To find the biaxial strain in the (010) plane that gives MnFe2CoNi8 (Pmm2) a mean nearest-neighbour distance of 2.4858 Å (within 0.0004 Å), I ran a series of PET-OMat-S calculations in UPET. The set of settings is fixed at -0.8, 0, +0.8 and +1.6 %, and runs outside that set are not possible.

At 0 % the result is 2.4764 Å. So far the result is too low, and because stretching a crystal usually moves its atoms apart, the search moves to +1.6 %. That run gives 2.4869 Å. With the target between the values at 0 % and +1.6 %, the next setting is +0.8 %. The result is 2.4860 Å. That is within tolerance of the target, so the search stops here. Exactly 2.4858 Å would lie at about +0.783 %, judging by interpolation between the runs.